Question: which of 16 crystals that contain zinc has a minimum direct gap of 0.638 eV, within 0.080 eV? The minimum direct gap is calculated for one candidate at a time with LDA in SIESTA 5.4.2. Known values of the volume per atom, from earlier calculations, are as follows.

```
candidate                  volume per atom (Å³)
ZnCd2Se3 (I-4m2)                         25.050
ZnIn2O4 (spinel)                         12.459
Zn2CdS3 (P3m1)                           20.164
ZnInPS (R3m)                             22.269
Zn5HgSe6 (Pm)                            23.319
MgZnO2 (C2/m)                             9.222
ZnPbS2 (Pmmn)                            20.441
Zn5SeS4 (I-4m2)                          19.580
ZnCd2Hg2S5 (Imm2)                        23.275
ZnGeAsP (I2_12_12_1)                     20.931
MgZn2CdSe4 (P3m1)                        24.420
MgZnGe2O6 (R3)                            9.701
MgZn2CdS4 (P3m1)                         21.042
ZnAgF3 (cubic perovskite)                12.007
MgZn2CdO4 (P3m1)                         12.457
ZnCdSeS (P3m1)                           23.020
```

Within crystals that contain zinc, the volume per atom and the minimum direct gap have tended to move in opposite directions: those with a larger volume per atom mostly have a smaller minimum direct gap. This informs the choice.

A first calculation for MgZnO2 returns 2.658 eV. Next, ZnInPS, picked for its larger volume per atom of 22.269 Å³ because the last value was too high. It returns 0.822 eV. On a linear estimate, the target corresponds to a volume per atom of about 23.577 Å³. Running Zn5HgSe6, the closest remaining candidate at 23.319 Å³, gives 0.656 eV. That matches the target of 0.638 eV, and the search ends after three runs.